### Density of Cu (fcc) as a function of pressure

This section finds, by PBE calculations in ABINIT, the pressure at which the density of Cu (fcc) comes within 0.020 g/cm³ of 9.161 g/cm³. Calculations are available only at 0, 1.5, 3 and 6 GPa.

Starting at 0 GPa, the value obtained is 8.825 g/cm³. The result is too low. The next setting, 3 GPa, was taken on the side indicated by the fact that pressure raises the density. It gave 9.002 g/cm³. By a linear estimate from the two latest runs, the target lies at about 5.7 GPa. The run is made at 6 GPa, the nearest possible setting, and gives 9.170 g/cm³. This is within the tolerance of the target, and the search ends.